# Searching crystals that contain calcium for a wanted maximum zone-centre phonon frequency without LO shift

Calculations with LDA in CP2K, one candidate at a time, should find which of 9 crystals that contain calcium has a maximum zone-centre phonon frequency without LO shift of 213 cm⁻¹ within 10 cm⁻¹. For every candidate, we already know the mean atomic mass, listed here:

```
candidate,structure,mean atomic mass (u)
Ca2TeSe,R3m,71.7
CaMnPb,P4/nmm,100.7
Ca2SbI,R-3m,82.2
CaZnO2,C2/m,34.4
CaSi2,CdI2 type,32.1
Ca3ZnO4,R-3m,31.2
CaZn2As2,P-3m1,64.1
Ca6PbBiN2,Fm-3m,68.5
Ca3SbCl3,Pm-3m,49.8
```

Earlier results for crystals that contain calcium guide the search. In these crystals, the maximum zone-centre phonon frequency without LO shift is mostly lower when the mean atomic mass is higher.

A first calculation for Ca3SbCl3 yields 275 cm⁻¹. This is too high, so the next candidate has a higher mean atomic mass: CaZn2As2, with 64.1 u. It gives 220 cm⁻¹. This value meets the target of 213 cm⁻¹, so the search has found its crystal.